Search among crystals of space group Fm-3m that contain oxygen by transverse speed of sound

Calculations with PBE in VASP, done for one candidate at a time, are used to find which of 10 crystals of space group Fm-3m that contain oxygen has a transverse speed of sound of 3.900 km/s, within 0.060 km/s. For each candidate, earlier calculations provide the volume per atom:

| candidate | volume per atom (Å³) |
|---|---|
| BaCaZr2O6 | 14.659 |
| BaSrTi2O6 | 12.697 |
| SrCaSn2O6 | 13.679 |
| KLaSn2O6 | 13.777 |
| Ba2LaSbO6 | 16.695 |
| K2NbSbO6 | 12.989 |
| Ba2TiPbO6 | 14.649 |
| Ba2ZrNbO6 | 14.528 |
| Ba2HfPbO6 | 15.470 |
| Ba2ZrPbO6 | 15.747 |

Earlier results for crystals of space group Fm-3m that contain oxygen show that those with a larger volume per atom mostly have a lower transverse speed of sound. This guides the choice of candidates.

1. First comes Ba2ZrPbO6, whose transverse speed of sound comes out as 3.239 km/s.
2. The next candidate, Ba2ZrNbO6, has a smaller volume per atom (14.528 Å³), as the last result was too low. It gives 3.696 km/s.
3. The last two results, joined by a straight line, point to a volume per atom of about 13.984 Å³. Taking KLaSn2O6 (13.777 Å³), the closest remaining, gives 3.721 km/s.
4. This is too low, so a crystal with a smaller volume per atom comes next: K2NbSbO6, whose volume per atom is 12.989 Å³. It gives 4.773 km/s.
5. According to a straight line through the last two results, the target corresponds to a volume per atom near 13.643 Å³. SrCaSn2O6, whose volume per atom of 13.679 Å³ is closest among those left, yields 3.908 km/s.

This is the crystal that was looked for, and the search ends here.